This search finds the share of W replaced by Nb for which W4TeSe4S3 (Cm) reaches a density of states near the Fermi level of 0.660 states/eV per atom, with a tolerance of 0.030 states/eV per atom. Runs use rev-vdW-DF2 in VASP. The answer must come from runs at 25, 50, 75 and 100 %, since these are the only settings that can be computed.

Starting at 25 % gives 0.370 states/eV per atom. The opening run at the end of the available range fell short of the target. With one side excluded, 50 % is tried next. It gives 0.519 states/eV per atom. A linear estimate from the last two runs puts the target at about 74 %. The run at 75 %, the closest setting, gives 0.613 states/eV per atom. The step moved toward the target but fell short, so 100 % is next: 0.743 states/eV per atom. Look at 75 % and 100 %. No other setting lies between them. The target of 0.660 states/eV per atom falls between their results. But both results miss the tolerance. So the search ends with 75 % as the closest, at 0.613 states/eV per atom. Drawing a straight line between the two results gives about 84 %.